Finding the strain along [0001] under uniaxial stress that gives GaInCu2O4 (P-3m1) a chosen minimum direct gap

The task is to find the strain along [0001] under uniaxial stress at which GaInCu2O4 (P-3m1) has a minimum direct gap of 0.922 eV, within 0.010 eV, using PBEsol in VASP. The choice is limited to -2, -1, 0, +1 and +2 %, since runs are possible only there.

The first run, at 0 %, gives 0.981 eV. A second run is needed to find the direction, as the value is too high. At +1 % it gives 0.923 eV. The result is within the tolerance, and no further run is needed.